We search among 10 crystals that contain aluminium for one with an effective electron mass of 0.60 mₑ. A difference of 0.02 mₑ is allowed. Each candidate is calculated in turn with r2SCAN in VASP. Before these calculations, all structures had been relaxed with PBE+D3(BJ).

We already have the band gap for all candidates from earlier calculations. They are listed below.

```
candidate   structure  band gap (eV)
Al4SeS3         P-3m1           1.58
AlB2PN2            Cm           0.89
Al4SeS3         P-6m2           1.58
AlInAg2Cl8        P-1           2.32
AlCl3            C2/m           5.82
AlGa2InS4        P3m1           1.30
MgAl2SiO6       P-3m1           2.07
AlGa2InTe4       P3m1           0.49
Al3B5N8          Imm2           2.05
AlSbTeSe2         R3m           0.45
```

Earlier results hold a useful hint for crystals that contain aluminium. Those with a larger band gap tend to have a larger effective electron mass. So the band gap guides the search.

The search begins with AlCl3, which gives 1.00 mₑ.

This lies above the target. So we move to a smaller band gap. AlInAg2Cl8 has 2.32 eV and gives 0.61 mₑ.

It is within the tolerance, so the search ends with this crystal.